**Finding the biaxial strain in the (001) plane that gives Li6BrClO2 (P4/mmm) a chosen strain normal to the plane**

We want to know at which biaxial strain in the (001) plane the strain normal to the plane of Li6BrClO2 (P4/mmm) comes to 1.4 %, allowing a deviation of 0.1 %. Calculations with PBEsol in SIESTA 5.4.2 give the answer. The set of allowed settings is limited to -2, -1, +1 and +2 %.

At +1 %, the first run gives a value of −0.6 %. At this point the value is too low. It is known that a crystal that is stretched in a plane usually gets thinner across it, so the search moves to −2 %. The result there is 1.3 %. That is close enough to 1.4 %, and no further runs are needed.